## Mean nearest-neighbour distance of RbH (rock salt) as a function of share of Rb replaced by K, and where it meets the target

At what share of Rb replaced by K does the mean nearest-neighbour distance of RbH (rock salt) come to 2.852 Å, within 0.008 Å? The runs below, done with PBEsol in VASP, answer this. Keep in mind that we can run it at 0, 25, 50, 75 and 100 %, and at no other setting.

At 25 %, the first calculation gave 2.928 Å. This is above the target, but a single run doesn't show which way to move. A second run at 50 % gave 2.890 Å.

A straight line through the last two runs reaches the target at about 75 %. The nearest setting available is 75 %, which gave 2.849 Å. That meets the target within the tolerance, so there was no need to go further. In all, the search used three runs.